The pressure required for a given volume per atom of TiTaCN (R3m)

Calculations with SevenNet-l3i5 in SevenNet are used to find the pressure at which the volume per atom of TiTaCN (R3m) comes to 10.460 Å³, allowing a deviation of 0.010 Å³. It should be understood that results can be obtained solely at 0, 2, 4 and 6 GPa.

A first calculation at 4 GPa yields 10.389 Å³. At this stage the result is too low. It is known that pressure lowers the volume per atom, and the search therefore moves to 0 GPa, where the value is 10.546 Å³. According to a straight line through the last two points, the target lies at about 2.2 GPa. Of the available settings, 2 GPa is nearest. It yields 10.466 Å³. This value lies within the tolerance, so no further runs are needed.